Which of 8 crystals with the Heusler structure that contain gold reaches a density of states near the Fermi level of 0.26 states/eV per atom, within 0.01 states/eV per atom? We answer this with PBE in VASP, calculating one candidate at a time.

The table below shows the volume per atom of each candidate, as found in earlier calculations.

```
candidate,volume per atom (Å³)
InAuPd2,17.19
Li2AgAu,15.50
ScZn2Au,16.62
CaInAu2,22.02
Ga2AuPd,16.25
YInAu2,21.46
AgAuPb2,24.51
ScAuPb2,24.68
```

In earlier results, crystals with the Heusler structure that contain gold whose volume per atom is larger mostly show a density of states near the Fermi level that is higher. The choice of candidates relies on this.

First, we calculate YInAu2 and obtain 0.43 states/eV per atom. To bring the value down, the next candidate is ScZn2Au, with a smaller volume per atom of 16.62 Å³. It gives 0.33 states/eV per atom. Since the value is too high, we move to a smaller volume per atom and calculate Li2AgAu (15.50 Å³), which yields 0.26 states/eV per atom. That matches the target of 0.26 states/eV per atom within the tolerance, and the search ends after three runs.